Searching crystals that contain arsenic for a target effective hole mass

Which of 8 crystals that contain arsenic reaches an effective hole mass of 0.086 mₑ within 0.020 mₑ? I address this with r2SCAN calculations in VASP 6.6.1, one candidate after another.

The band gap of each candidate is known from earlier calculations and is listed in the table below.

```
candidate         structure  band gap (eV)
TiRhAs         half-Heusler          1.044
AlGa2As3                 Cc          1.414
Ga2In4As5P               Cm          0.352
Ga8Sb2As3P3              Pm          0.480
Ag6AsPS8                 Pm          1.053
Ga4In2AsP5               Cm          1.287
AlGaIn2Sb2As2         P-4m2          0.355
Al4AsP3                  Pm          2.096
```

Earlier results for crystals that contain arsenic show that those with a larger band gap mostly have a larger effective hole mass. I use this trend to guide the choice of the next candidate.

For the first candidate, Al4AsP3, the calculation gives 0.421 mₑ. With the result above the target, I move to Ga4In2AsP5, whose band gap of 1.287 eV is smaller. The calculation gives 0.199 mₑ. A straight line through the last two results puts the target at a band gap of about 0.875 eV. Of the remaining candidates, TiRhAs (1.044 eV) comes closest and gives 0.543 mₑ. TiRhAs does not follow the rule of thumb, indicating that factors other than the band gap also count. With the result above the target, I move to Ga2In4As5P, whose band gap of 0.352 eV is smaller. The calculation gives 0.069 mₑ. This crystal matches the target of 0.086 mₑ within the tolerance, so it is the one I was looking for. The search took four runs.